Using r2SCAN+rVV10 in VASP, we search for the pressure at which the maximum zone-centre phonon frequency without LO shift of PtSiSnC (R3m) lies within 4.00 cm⁻¹ of 790.97 cm⁻¹. In this exercise the calculations can be carried out only at the settings 0, 4, 8 and 16 GPa, so the answer must be chosen from among these values.

Our first run is made at 0 GPa, and it gives 768.25 cm⁻¹. The first run sat at the very edge of the available settings, and its value came out too low. That leaves only one direction in which to move, so the next run uses 8 GPa. The result is 812.15 cm⁻¹. Drawing a straight line through the last two results, we expect the target near 4.1 GPa. We therefore run at 4 GPa, the closest setting available, and obtain 791.26 cm⁻¹. That is close enough to 790.97 cm⁻¹ to meet the tolerance, and the search is therefore finished.